Question: at which biaxial strain in the (0001) plane does the mean nearest-neighbour distance of AlB2PN2 (P3m1) reach 1.6496 Å, within 0.0005 Å? Calculations with r2SCAN in GPAW answer it. The set of possible settings is fixed. It consists of -3, -2, -1 and 0 %.

Start at 0 %. Result: 1.6527 Å.
Because stretching a crystal usually moves its atoms apart and the current value is too high, the next setting to try is −2 %. This yields 1.6455 Å.
The last two runs define a straight line. It hits the target near −0.9 %. The run at −1 %, the nearest setting, gives 1.6495 Å.
The tolerance is met. The search stops here.